We go through 16 films with (001) faces one at a time, computing the ionisation energy with PBEsol in GPAW, until one lands within 0.100 eV of 7.418 eV.

For each candidate, the mean nearest-neighbour distance is already known from earlier calculations. The table collects these values.

| candidate | crystal structure | film | mean nearest-neighbour distance (Å) |
|---|---|---|---|
| SnO2(001) | Pa-3 | 10.2 Å | 2.0333 |
| HfTiO4(001) | P2_1 | 15.2 Å | 1.9421 |
| CsBr(001) | rock salt | 10.8 Å | 3.5704 |
| CaMoO4(001) | I4_1/a | 11.3 Å | 1.8669 |
| TiCu4S4(001) | I-42m | 10.5 Å | 2.2774 |
| Hf3Si2O10(001) | – | 8 Å, Si at the surface | 1.8244 |
| ZnP2(001) | – | 14 Å, P at the surface | 2.2248 |
| PbF2(001) | Pnma | 7.6 Å | 2.3422 |
| HfGeO4(001) | P2/c | 9.9 Å | 1.9184 |
| Na2S(001) | Pnma | 8.3 Å | 2.6831 |
| SiO2(001) | rutile | 5.4 Å | 1.6828 |
| MgZr2O5(001) | Cmcm | 15.6 Å | 1.9806 |
| Al2Ge2O7(001) | C2/c | 13.7 Å | 1.7614 |
| CsRbCl2(001) | – | 14 Å, Rb at the surface | 3.2977 |
| SiGe2F(001) | – | 10 Å, H-capped, F at the surface | 2.0475 |
| CdS(001) | rock salt | 5.4 Å | 2.6080 |

The choice follows a trend from earlier results: in films with (001) faces, the mean nearest-neighbour distance and ionisation energy mostly move in opposite directions, so a larger mean nearest-neighbour distance points to a lower ionisation energy. The calculation for Na2S(001), our first pick, gives 3.792 eV. That is too low, so we move to a crystal with a smaller mean nearest-neighbour distance: Al2Ge2O7(001), at 1.7614 Å. It gives 7.925 eV. From the last two results, a straight line places the target at a mean nearest-neighbour distance of about 1.8745 Å. CaMoO4(001), with 1.8669 Å, lies closest and yields 7.397 eV. That settles it. This crystal is the one sought, found after three runs.